The aim is to find the pressure at which the volume per atom of CaZrAl2O6 (R32) reaches 9.67 Å³, within 0.01 Å³. Calculations with MACE-MPA-0+D3(BJ) in MACE 0.3.16 answer this. Only the settings 0, 1.5, 3 and 4.5 GPa are accessible in the calculations.

The initial setting is 0 GPa. It gives 9.89 Å³. It is known that pressure lowers the volume per atom. With the current value too high, this fixes the side on which the next setting lies. The run at 3 GPa gave 9.74 Å³. A straight line through the last two runs reaches the target at about 4.4 GPa. The nearest available setting is 4.5 GPa, which gives 9.67 Å³. The search is complete after three runs. At 4.5 GPa, the value is 9.67 Å³.